# Selecting from crystals of space group P2/m by longitudinal speed of sound

Among 9 crystals of space group P2/m, one with a longitudinal speed of sound of 5.02 km/s within 0.10 km/s is sought. PBEsol calculations in Quantum ESPRESSO 7.5, one candidate at a time.

The mean nearest-neighbour distance of the candidates, from earlier calculations:

```
candidate  mean nearest-neighbour distance (Å)
YSc2AlN4                                 2.210
BaSrBrN                                  2.840
Y2ScAlN4                                 2.246
Al2CuAu                                  2.606
GaInAg2O4                                2.039
YSc2InN4                                 2.272
Al2CuAg                                  2.664
SrCaBrN                                  2.652
FeSeS                                    2.253
```

The search is guided by earlier results for crystals of space group P2/m: where the mean nearest-neighbour distance is larger, the longitudinal speed of sound is mostly lower.

For YSc2InN4, the first candidate, longitudinal speed of sound is 7.78 km/s. The value is above the target, so the next candidate has a larger mean nearest-neighbour distance. This is Al2CuAg (2.664 Å), which gives 5.05 km/s. Close enough to 5.02 km/s, so this is the crystal sought.